### KH (rock salt): volume per atom as a function of strain along [111] under uniaxial stress

The question is at which strain along [111] under uniaxial stress the volume per atom of KH (rock salt) reaches 22.54 Å³, within 0.03 Å³. Calculations with r2SCAN in VASP 6.6.1 answer it. Each run must use one of the settings -2, -1, 0, +1 and +2 %.

A first calculation at 0 % yields 22.67 Å³. The result up to now is too high. The relevant fact is that stretching a crystal usually gives it more volume. This points toward -1 %. At -1 % the value is 22.54 Å³. This lies within the tolerance, and the search ends.